At what biaxial strain in the (010) plane does MgCdF4 (Cmmm) reach a maximum zone-centre phonon frequency without LO shift of 467.3 cm⁻¹, within 1.0 cm⁻¹? I worked it out with PBEsol calculations in GPAW 26.7.0. The only settings I can do runs at are -3, -1.5, 0, +1.5 and +3 %.

First I tried −3 %. That gives 567.5 cm⁻¹. With the first run placed at one end of the range of settings and its result too high, all remaining candidates lie on a single side. Among them, −1.5 % comes next, and it gives 508.6 cm⁻¹. The straight line through the last two results hits the target around −0.4 %. The closest setting is 0 %, and that gives 483.3 cm⁻¹. A linear estimate from the last two runs gives roughly +0.9 %, so the next run was at +1.5 %, the closest I can do, with 470.9 cm⁻¹. Right direction, not far enough. Going on to +3 % gives 467.9 cm⁻¹. That falls inside the tolerance, and the search took five runs in total.